Finding the biaxial strain in the (001) plane that gives La2Ti2O7 (Fd-3m) a target mean nearest-neighbour distance

At which biaxial strain in the (001) plane does the mean nearest-neighbour distance of La2Ti2O7 (Fd-3m) reach 2.076 Å, within 0.001 Å? This is answered here by calculations with r2SCAN in the unnamed code. For reference, the available settings are -1, 0, +1 and +2 %, and no others.

A first run is made at −1 %. The result is 2.054 Å. The current value is too low. From physics, stretching a crystal usually moves its atoms apart, so the search steps to 0 %. This gives 2.063 Å.

A straight line through the last two runs reaches the target at about +1.4 %. The nearest available setting is +1 %, which gives 2.070 Å. The last two points define a straight line that meets the target at about +1.9 %. At +2 %, the closest available setting, the value is 2.076 Å. The value is now close enough to 2.076 Å, and the search ends after four runs.